## Finding the strain along [010] under uniaxial stress at which VCrSe2 (C2/m) reaches a target transverse strain

Target: a transverse strain of 0.414 % (tolerance 0.070 %) for VCrSe2 (C2/m), to be reached by adjusting the strain along [010] under uniaxial stress. Method PBE, code VASP. The available settings are -2.4, -1.2, +1.2 and +2.4 %, and runs at any other setting are not possible.

A first calculation at +1.2 % yields -0.359 %.
Value too low. The correction follows from the fact that a crystal that is stretched in one direction usually shrinks across it, so -1.2 % is run next and gives 0.371 %.
This matches the target within tolerance. Two runs in total.